For Ca2GeO4 (I4/mmm), the biaxial strain in the (001) plane is sought at which the band gap equals 3.11 eV to within 0.02 eV. Each run uses PBEsol in SIESTA. Before these calculations, all structures had been relaxed with HSE06. The available settings are limited to -1.5, -0.75, 0, +0.75 and +1.5 %.

A first calculation at -1.5 % gives 3.29 eV. Settings on only one side remain after the first run, at an extreme setting, returned a value that is too high. Running -0.75 % next gives 3.20 eV. A straight line through the last two runs reaches the target at about 0.00 %. The nearest available setting is 0 %, which gives 3.11 eV. The target value 3.11 eV is reached within the tolerance, which ends the search.